# Setting the band gap of Cs2PdI6 (I4/mmm) by adjusting the thickness of a film with (100) faces

The task is to find the thickness of a film with (100) faces at which Cs2PdI6 (I4/mmm) has a band gap of 1.13 eV, to within 0.02 eV. The band gap is calculated with r2SCAN in VASP 6.6.1. The available settings are 4.6, 9.2, 13.8 and 18.5 Å, and no other values can be run.

A first run is made at 18.5 Å, and it gives 0.70 eV. Next comes 13.8 Å, which gives 0.73 eV. It is chosen because the first run, made at the extreme setting, gave a value that was too low, so only settings on the opposite side are left to try.

The last step went the right way but not far enough, so the next run is at 9.2 Å, further on. It gives 1.06 eV. Since the last step helped but fell short, the next run goes further, to 4.6 Å, and gives 1.13 eV. This meets the target of 1.13 eV within the tolerance, and the search ends.